Which of 9 crystals that contain bismuth has a density of 10.9 g/cm³, within 0.2 g/cm³? The density is calculated for one candidate at a time, with PBEsol in VASP.

Below, the mean atomic mass, already known for every candidate, is listed.

```
candidate    structure  mean atomic mass (u)
In6Au2Bi         P-3m1                 143.5
Rb2AgBiBr6      P4/mmm                  96.7
AuBi3       Cu3Au type                 206.0
ScFeBiSbO6          R3                  52.8
GaBi5            P-62m                 185.8
Y5Bi3         P6_3/mcm                 133.9
AuBiAsCl           R3m                 129.1
FeRuBi2O6           R3                  67.1
Ca4BiSbO          I4mm                  72.4
```

A trend known from earlier results for crystals that contain bismuth was used: a higher mean atomic mass mostly goes with a higher density.

1. The calculation for the first candidate, Rb2AgBiBr6, yields 4.5 g/cm³.
2. Since the value is too low, a candidate with a higher mean atomic mass is chosen. AuBi3 (206.0 u) gives 12.7 g/cm³.
3. The straight line through the two latest results indicates a mean atomic mass of about 182.0 u. Among those left, GaBi5, at 185.8 u, is nearest. It yields 10.8 g/cm³.

The target of 10.9 g/cm³ is matched within the tolerance by this crystal, and the search was closed after three runs.